### Finding the biaxial strain in the (001) plane that gives HfIn2GeO7 (Cm) a chosen band gap

Runs with PBEsol in VASP are used to find the biaxial strain in the (001) plane that brings the band gap of HfIn2GeO7 (Cm) to 2.30 eV, within 0.02 eV. The choice is limited to -3, -1.5, 0, +1.5 and +3 %, since runs are possible only there.

The first run, at +1.5 %, gives 2.39 eV.

A second run is needed to find the direction, as the value is too high. At +3 % it gives 2.29 eV.

This meets the target: at +3 % the value is 2.29 eV, found after two runs.